Looking among 14 crystals that contain rubidium for a band gap of 4.163 eV within 0.200 eV. Band gap is calculated for one candidate at a time, with LAK in VASP 6.6.1. Relaxation of the structures was done earlier, with r2SCAN.

Candidates and their known mean atomic mass:

| candidate | structure | mean atomic mass (u) |
|---|---|---|
| Rb2CdSeSO6 | R-3m | 44.58 |
| RbBrO3 | R3m | 42.67 |
| CsRbPt3S4 | Fmm2 | 103.54 |
| Rb2Al2As2O7 | Imm2 | 37.44 |
| Rb2AgSbBr6 | Fm-3m | 88.00 |
| RbV2SbO6 | I-42m | 40.51 |
| RbNiCl3 | P6_3/mmc | 50.10 |
| Cs2Rb2Au7Sn2 | R3m | 157.92 |
| CsRbPt3S4 | Cmcm | 103.54 |
| CsRbPt3S4 | Cmmm | 103.54 |
| RbNiF3 | cubic perovskite | 40.23 |
| RbBiO2 | R-3m | 81.61 |
| Rb2ZnSeSO6 | R-3m | 40.30 |
| RbNaF2 | P4/mmm | 36.61 |

In earlier results for crystals that contain rubidium, the band gap is mostly smaller when the mean atomic mass is higher. This is used to pick candidates.

Run 1 is CsRbPt3S4 (Fmm2), with band gap at 1.836 eV. The value lies below the target, and a candidate with a lower mean atomic mass is taken: RbNiCl3 (50.10 u), which gives 2.533 eV. That is too low, so the next candidate has a lower mean atomic mass: RbNaF2, with 36.61 u. It gives 5.261 eV. By a straight line through the last two points, the target lies near 42.04 u in mean atomic mass. RbBrO3 (42.67 u) is nearest and gives 4.385 eV. The result is too high, so Rb2CdSeSO6 follows, its mean atomic mass higher at 44.58 u. Result 4.199 eV. It is within tolerance, so this is the crystal sought.